The aim was to find the pressure at which the lattice parameter a of Ni3S4 (Fd-3m) reached 9.310 Å, within 0.010 Å. Each run was a PBEsol calculation in VASP. Only 0, 4, 8 and 12 GPa were available as settings for the runs.

The first run, at 12 GPa, gave 9.080 Å. The last value was too low. The next setting, 4 GPa, was taken from the side indicated by the fact that pressure usually shortens the lattice parameters, and the run gave 9.223 Å. A straight line through the last two runs reached the target at about -0.9 GPa. The nearest available setting was 0 GPa, which gave 9.308 Å. Since this lay within the tolerance, the search was complete.